For Hf2SnPbO6 (Amm2), we look for the biaxial strain in the (010) plane at which the mean nearest-neighbour distance comes to 2.0804 Å, allowing a deviation of 0.0007 Å. Each run uses r2SCAN in VASP. Calculations are available only at the following settings: -1, 0, +1 and +2 %.

The first run, at +1 %, gives 2.0764 Å. Recall that stretching a crystal usually moves its atoms apart. The value so far being too low, the next run takes +2 %, and the result is 2.0805 Å. With this result inside the tolerance, the search ends after two runs. An interpolated estimate for exactly 2.0804 Å is about +1.98 %.